Screening crystals of space group Fm-3m by effective hole mass

Goal: an effective hole mass of 1.433 mₑ, to within 0.050 mₑ. The candidates are 11 crystals of space group Fm-3m. mBJ calculations in VASP are run for one at a time. All structures come from an earlier relaxation with r2SCAN.

Each candidate has a known minimum direct gap. These values come from earlier calculations and are listed below.

```
candidate	minimum direct gap (eV)
Tl2SnCl6	3.6
Ca2ZrHfO6	4.6
Sr2TaInO6	5.6
Sr6BiSbN2	0.8
ZrSnPb2O6	3.7
WPb3O6	1.3
ZrHfPb2O6	3.6
Sr2ZrHfO6	4.7
Cs3Bi	1.5
Cs2AgBiCl6	3.5
Ca2TiSnO6	4.2
```

A rule from earlier results applies to crystals of space group Fm-3m. Those with a larger minimum direct gap mostly have a larger effective hole mass. So the minimum direct gap guides the choice. The first candidate is Sr6BiSbN2. Its effective hole mass comes out at 0.303 mₑ. Below target, so the search turns to a larger minimum direct gap. Ca2TiSnO6 has 4.2 eV and gives 1.429 mₑ. It meets the tolerance. This crystal is the answer, found after two runs.